Screening of crystals that contain strontium for a target formation energy

Among 16 crystals that contain strontium, one with a formation energy of -2.45 eV/atom (tolerance 0.10 eV/atom) is sought. Each candidate is calculated in turn at the PBEsol level in Quantum ESPRESSO 7.5. Values of mean nearest-neighbour distance for each candidate, from earlier calculations, are listed below.

| candidate | structure | mean nearest-neighbour distance (Å) |
|---|---|---|
| SrMg2AsP | P3m1 | 2.726 |
| Sr2Ti2As2OF2 | I4/mmm | 2.351 |
| Sr2Ge | P6_3/mmc | 3.275 |
| BaSrZr2O6 | Amm2 | 2.205 |
| Sr2ZrVO6 | P4/mmm | 2.103 |
| SrCaHf2O6 | P4/mmm | 2.213 |
| BaSrZr2O6 | P4/mmm | 2.242 |
| Sr2HfPbO6 | I4/m | 2.169 |
| SrZr2PbO6 | P4/mmm | 2.234 |
| SrCa2Sb2 | P-3m1 | 3.158 |
| Sr2ZrHfO6 | R3m | 2.164 |
| SrSi2Sn2 | P-3m1 | 2.782 |
| BaSrHf2O6 | P4/mmm | 2.229 |
| SrFeCuO3 | Amm2 | 2.010 |
| SrMgF4 | R-3m | 2.190 |
| SrWS4 | I4_1/a | 2.337 |

The selection uses a trend from earlier results for crystals that contain strontium: where the mean nearest-neighbour distance is larger, the formation energy is mostly higher.

1. The first candidate is Sr2HfPbO6. Its formation energy comes out as -2.60 eV/atom.
2. Below target. Next is SrCaHf2O6, with a larger mean nearest-neighbour distance (2.213 Å). Result: -3.38 eV/atom.
3. SrCaHf2O6 moved the result away from the target. The mean nearest-neighbour distance is evidently an incomplete guide, and the search continues. Since the value is below the target, Sr2Ti2As2OF2 is chosen next for its larger mean nearest-neighbour distance of 2.351 Å. It yields -2.45 eV/atom.

This crystal is the one sought, and the search ends.